Finding the biaxial strain in its plane that gives Sb2Te2S (single layer) a target film height

Here we search for the biaxial strain in its plane that brings the film height of Sb2Te2S (single layer) to 7.01 Å within 0.01 Å, using PBE+D2 in Quantum ESPRESSO. We can only run the calculation at the following settings: 0, +0.75, +1.5 and +2.25 %.

Our first calculation is at 0 %. It gives 7.18 Å. The first run used a setting at one end of the range, and its value came out too high. That leaves only settings on one side, so the next run uses +1.5 %, which gives 7.07 Å. The linear estimate from the two latest results is about +2.32 %. The closest setting to that is +2.25 %, which gives 7.01 Å. That is within the tolerance, and the search ends here.